## Adjusting share of Te replaced by S to reach a set lattice parameter b for SnPb4Te5 (C2/m)

PBEsol calculations in VASP are used to find at which share of Te replaced by S the lattice parameter b of SnPb4Te5 (C2/m) equals 4.29 Å, within 0.02 Å. Calculations can be carried out only at the following settings: 0, 20, 60, 80 and 100 %.

Starting at 20 %, the result is 4.46 Å. Too high so far. With only one run the direction is unknown, so 60 % is tried next and gives 4.30 Å. That result lies within the tolerance, so the search stops here after two runs.